We look for the biaxial strain in the (11-20) plane at which the minimum direct gap of Li7NbO6 (R3) reaches 6.053 eV, within 0.010 eV, using HSE06@PBE in GPAW. Structural relaxation was done separately, with r2SCAN. We can run at -1, 0, +1 and +2 % only.

We start at 0 % and obtain 6.073 eV. This lies above the target. A second run at +2 % sets the direction and gives 5.967 eV. Next comes +1 %, between 0 % and +2 %, where the target lies. It gives 6.024 eV. Neither 0 % nor +1 %, which are neighbours among the available settings, gives a result within the tolerance, although 6.053 eV lies between the two. Of these, 0 % is closer, with 6.073 eV. A linear estimate places the target near +0.4 %.